Search for a prescribed formation energy among crystals that contain titanium

Using VASP 6.6.1 with PBEsol, we screen 9 crystals that contain titanium one by one for a formation energy of -3.14 eV/atom within 0.10 eV/atom. Already known for all candidates is the mean atomic mass, shown below.

| candidate | mean atomic mass (u) |
|---|---|
| Zr4Ti4Ag3Au (I4mm) | 89.7 |
| TiZnCu2Se4 (I-42m) | 69.5 |
| ZrTi3C4 (Pm-3m) | 35.4 |
| ZrTiCu2 (P4mm) | 66.5 |
| LaMgTiO4 (I4mm) | 39.3 |
| Ti3NbO8 (C222) | 30.4 |
| ZrTiN (Pmn2_1) | 51.0 |
| TiTaC (P-3m1) | 80.3 |
| Sr4HfTiNb2O12 (I4/mmm) | 47.7 |

Earlier results show that crystals that contain titanium with a higher mean atomic mass mostly have a higher formation energy. The selection follows this trend. The first candidate, TiTaC, gives -0.61 eV/atom. Too high. A lower mean atomic mass is needed, so LaMgTiO4 (mean atomic mass 39.3 u) is calculated, giving -2.68 eV/atom. The result exceeds the target. Next is Ti3NbO8, with a lower mean atomic mass of 30.4 u, which yields -3.04 eV/atom. The search stops here: this is the crystal sought.